Screening of films with (10-10) faces for a target electron affinity

Which of 12 films with (10-10) faces has an electron affinity of 1.313 eV, to within 0.100 eV, is determined by calculating one candidate after another with PBE0@PBE in GPAW 26.7.0. The geometries were not relaxed in these calculations but had been optimized earlier with PBEsol.

The following table lists the band gap of the candidates as determined in earlier calculations.

```
candidate	crystal structure	film	band gap (eV)
GaN(10-10)	wurtzite	11.0 Å	3.5
Ga2SbP(10-10)	–	8 Å, P at the surface	1.9
KSnAs(10-10)	–	7 Å, As at the surface	1.5
AlN(10-10)	wurtzite	13.5 Å	4.7
CdS(10-10)	wurtzite	14.3 Å	3.0
NaSrAs(10-10)	P-62m	13.5 Å	1.7
Ga2InN3(10-10)	–	8 Å, In at the surface	1.9
SiC(10-10)	wurtzite	13.3 Å, H-capped	4.2
BaCl2(10-10)	P-62m	13.8 Å	6.8
Cd4Se3S(10-10)	–	15 Å, S at the surface	2.6
BeO(10-10)	wurtzite	9.3 Å	8.0
GaIn3N4(10-10)	–	12 Å, Ga at the surface	1.5
```

Candidates were chosen with reference to earlier results for films with (10-10) faces, which show that a larger band gap mostly goes with a smaller electron affinity.

1. For Cd4Se3S(10-10), the first candidate, the electron affinity is calculated to be 4.168 eV.
2. A crystal with a larger band gap is required because the result lies above the target. BeO(10-10), with a band gap of 8.0 eV, is calculated next and gives 0.764 eV.
3. From a linear estimate, a band gap of about 7.1 eV is expected to give the target. The calculation is therefore performed for BaCl2(10-10) (6.8 eV), the closest remaining candidate, giving 1.377 eV.

As this value lies within the tolerance of the target, the search among the crystals was concluded with this candidate.